**Search among crystals with the Heusler structure for a crystal with a specified linear thermal expansion coefficient at 300 K**

Among 10 crystals with the Heusler structure, the aim was to find one with a linear thermal expansion coefficient at 300 K of 7.1 ×10⁻⁶/K within 0.7 ×10⁻⁶/K. The linear thermal expansion coefficient at 300 K was calculated for one candidate at a time with LDA in VASP 6.6.1. For each candidate, the shear modulus was already available from earlier calculations and is listed here.

```
candidate  shear modulus (GPa)
LiPd2Sn                  24.10
LiGa2Ir                  43.38
LiAlAg2                  39.62
Li2MgPb                  21.70
TiNbRu2                  72.87
LiAlAu2                  40.02
LiGa2Rh                  43.09
Li2MgIn                  25.58
LiAlCu2                  48.86
Li2MgTl                  22.17
```

Earlier results for crystals with the Heusler structure had shown a tendency for those with a higher shear modulus to have a smaller linear thermal expansion coefficient at 300 K, and the search made use of this.

Starting with Li2MgTl, we obtained 33.8 ×10⁻⁶/K. Since the value exceeded the target, the next candidate had a higher shear modulus. This was TiNbRu2 (72.87 GPa), which gave 7.4 ×10⁻⁶/K. This crystal was therefore the one sought, and the search ended.